This report tracks a search: we vary the shear strain between [001] and [010] for PbZrO3 (Amm2) until its band gap reaches 2.619 eV within 0.006 eV, calculating with PBE in VASP 6.6.1. We restrict the search to 0, +1.12, +2.25 and +3.38 %, since the setup allows runs at these settings only.

The first run, at 0 %, gives 2.691 eV. At the outermost setting the first run gives a value that is too high. The remaining candidates all lie on one side, and the next run, with +2.25 %, gives 2.617 eV.

This falls within the tolerance, which completes the search in two runs. By interpolation, the setting for exactly 2.619 eV is about +2.19 %.